### Selecting among crystals that contain aluminium by minimum direct gap

The search looks among 14 crystals that contain aluminium for one with a minimum direct gap of 1.01 eV, within 0.02 eV. Candidates are calculated one by one with PBEsol in the unnamed code.

Earlier calculations provide the volume per atom of all candidates. They are listed here.

| candidate | volume per atom (Å³) |
|---|---|
| Al5InAs6 (Pmm2) | 23.62 |
| AlCuTe2 (I-42d) | 26.83 |
| AlBiO3 (P6_3/mmc) | 12.78 |
| Al3SbAsP (Cm) | 23.88 |
| ZnAl4As4Se (R3m) | 22.76 |
| ZnAlSbTe (R3m) | 28.56 |
| Al3InAs4 (Cm) | 24.05 |
| GaAlP2 (Ima2) | 20.30 |
| Al2GaAs2P (P3m1) | 21.95 |
| Al3In2N5 (Immm) | 10.16 |
| Ga3AlN4 (R-3m) | 9.12 |
| TaAlPb2O6 (Pmm2) | 12.15 |
| Sc3Al2InN6 (Cm) | 10.46 |
| AlAgSe2 (P3m1) | 20.87 |

Among crystals that contain aluminium, a larger volume per atom has mostly gone with a smaller minimum direct gap in earlier results. The search uses this to pick the next candidate.

First, Ga3AlN4 is calculated: 1.60 eV. The target lies below this value, so AlAgSe2, at a larger volume per atom of 20.87 Å³, is calculated next: 1.01 eV. The search ends with this crystal, which meets the target of 1.01 eV after two runs.